# A screen of crystals of space group P2/m by formation energy

This brief searches 12 crystals of space group P2/m for one whose formation energy is -0.9886 eV/atom, to within 0.0800 eV/atom. Each candidate is calculated in turn with PBEsol, using ABINIT.

The mean nearest-neighbour distance of each candidate is known from earlier calculations and is listed below.

| candidate | mean nearest-neighbour distance (Å) |
|---|---|
| CaSc2Te2Se2 | 2.75 |
| ScAlCu2O4 | 1.87 |
| ScInN2 | 2.25 |
| TaMo5 | 2.70 |
| ScAlGaInN4 | 2.12 |
| CaY2Te2Se2 | 2.88 |
| ScGaN2 | 2.14 |
| TaNbO5 | 1.85 |
| Zr2HfGeO8 | 2.00 |
| FeRuS4 | 2.23 |
| NbVO5 | 1.77 |
| ScAlGa2N4 | 2.09 |

Among crystals of space group P2/m, a larger mean nearest-neighbour distance mostly goes with a higher formation energy, according to earlier results. The search uses this to choose the next candidate.

We start with FeRuS4, which gives -0.6665 eV/atom. To bring the value down, the search moves to a smaller mean nearest-neighbour distance. With 2.12 Å, ScAlGaInN4 is chosen, and it gives -0.8054 eV/atom. Next comes Zr2HfGeO8, whose mean nearest-neighbour distance of 2.00 Å is closest to the linear estimate of 1.97 Å. Its result is -3.0097 eV/atom. A linear estimate from the last two results places the target near a mean nearest-neighbour distance of 2.11 Å. The closest remaining candidate is ScAlGa2N4 (2.09 Å), which yields -0.9163 eV/atom. This crystal is the one that was looked for, and the search ends here.